### A target defect formation energy among lithium vacancies

One at a time, 14 lithium vacancies are calculated with PET-OMat-S in UPET 0.3.1 until one shows a defect formation energy of 4.286 eV, within 0.200 eV.

Values of the outward shift of the neighbours for all candidates are available from earlier calculations and appear below.

| candidate | crystal structure | defect | mean outward shift of neighbours (Å) |
|---|---|---|---|
| Li2Ga | Cmcm | Li vacancy (14-fold site), cell of 35 atoms | -0.131 |
| Li2ReCl6 | – | Li vacancy, sheet, cell of 35 atoms | 0.061 |
| LiCu3 | I4/mmm | Li vacancy, cell of 31 atoms | -0.042 |
| Li6BiSb | R-3m | Li vacancy (next to 1 Bi, 10 Li and 3 Sb), −0.5% biaxial strain in the (0001) plane, cell of 31 atoms | -0.167 |
| LiHg3 | P6_3/mmc | Li vacancy, cell of 23 atoms | -0.029 |
| BaLi2Ta2O7 | I4/mmm | Li vacancy, cell of 23 atoms | 0.118 |
| LiGdSe2 | R-3m | Li vacancy, cell of 27 atoms | 0.096 |
| LiAg | P3m1 | Li vacancy (site 1 of 2), cell of 35 atoms | -0.030 |
| NaLi3H4 | Pm-3m | Li vacancy, cell of 31 atoms | 0.258 |
| LiMnPd2 | Heusler | Li vacancy, cell of 31 atoms | -0.031 |
| Li2AgSn | F-43m | Li vacancy (next to 4 Ag and 4 Li), cell of 31 atoms | -0.127 |
| LiGa | Fd-3m | Li vacancy, cell of 31 atoms | -0.247 |
| Li3Sb | Fm-3m | Li vacancy (next to 8 Li), cell of 31 atoms | -0.146 |
| LiIO3 | P6_3 | Li vacancy, cell of 29 atoms | 0.147 |

Among lithium vacancies, a larger outward shift of the neighbours has mostly gone with a higher defect formation energy in earlier results, and this guides the search.

First comes the Li vacancy in LiMnPd2, with a defect formation energy of 1.626 eV.

The value falls short, so the choice falls on a larger outward shift of the neighbours: the Li vacancy in LiIO3 (0.147 Å) yields 4.331 eV.

The crystal thus meets the target within the tolerance, and the search ended.